Task for ZnHgTeSe (P3m1): tune the share of Hg replaced by Cd until the lattice parameter c hits 7.1405 Å, within 0.0007 Å. All runs use PBEsol in VASP. The setup allows runs at 0, 33.3, 66.7 and 100 % and at no other settings.

At 33.3 % the calculation returns 7.1456 Å. That is too high, and one run does not show which way to go. A second run at 100 % gives 7.1329 Å. The linear estimate from the last two runs points to 60 %. We run at 66.7 %, the closest setting we have, and get 7.1407 Å. The value is close enough to 7.1405 Å, so the search closes after three runs.